In this part we want to find which of 11 crystals of four elements has a minimum direct gap of 3.288 eV, within 0.100 eV. The minimum direct gap is calculated for one candidate at a time with evGW@r2SCAN in VASP. For the crystal structures we relied on a previous relaxation done with r2SCAN.

The known mean atomic mass values of the candidates are these:

| candidate | mean atomic mass (u) |
|---|---|
| Na2TaNbO6 (R3) | 41.58 |
| TaAlPb2O6 (P4/mmm) | 71.83 |
| KInP2S7 (C2) | 40.03 |
| ZrSnPb2O6 (P4/mmm) | 72.03 |
| MgCdSeS (Pmm2) | 61.94 |
| In6SbAsP4 (C222) | 84.12 |
| Ba2TiSnO6 (P4mm) | 53.72 |
| ZnCdSeS (Pmm2) | 72.21 |
| Mg2GeSnS6 (R3) | 43.23 |
| Li8GeSnO8 (Amm2) | 20.83 |
| LaYAl2O6 (P4/mmm) | 37.78 |

Earlier results for crystals of four elements show that those with a higher mean atomic mass mostly have a smaller minimum direct gap. We used this to guide which candidate to try.

For In6SbAsP4, our first candidate, we get a minimum direct gap of 0.704 eV. This is lower than we want, so we went to Ba2TiSnO6, whose mean atomic mass of 53.72 u is lower. We get 5.714 eV. Following a straight line through the last two points, the target should be at a mean atomic mass of roughly 68.44 u. TaAlPb2O6 (71.83 u) is the closest remaining candidate, and it gives 3.239 eV. This crystal fits the target of 3.288 eV, and the search ends after three runs.